Finding the biaxial strain in the (0001) plane that gives Mo2Te3Se (P3m1) its desired minimum direct gap

The aim here is to find the biaxial strain in the (0001) plane at which Mo2Te3Se (P3m1) attains a minimum direct gap of 0.883 eV, to within 0.010 eV. The answer comes from calculations with PBE+D3(BJ), run in VASP. Calculations are available only at the following settings: -1.5, -0.75, 0, +0.75 and +1.5 %.

At 0 %, the starting point, the calculation returns 0.920 eV. The value exceeds the target. Since one point alone gives no direction, a further run follows at -0.75 %, yielding 0.990 eV. The change was in the wrong direction, and the next calculation is placed on the other side, at +0.75 %. The result is 0.854 eV. The search ended without a match. The target of 0.883 eV falls between the results for the adjacent settings 0 % and +0.75 %, but both miss it by more than the tolerance allows. The nearest result came from +0.75 %, with 0.854 eV. Interpolating linearly between the two suggests the target would be reached at about +0.42 %.

The following table summarises each of these runs in turn, from the first to the last.

```json
[
  {"strain (%)": 0, "minimum direct gap (eV)": 0.920},
  {"strain (%)": -0.75, "minimum direct gap (eV)": 0.990},
  {"strain (%)": 0.75, "minimum direct gap (eV)": 0.854}
]
```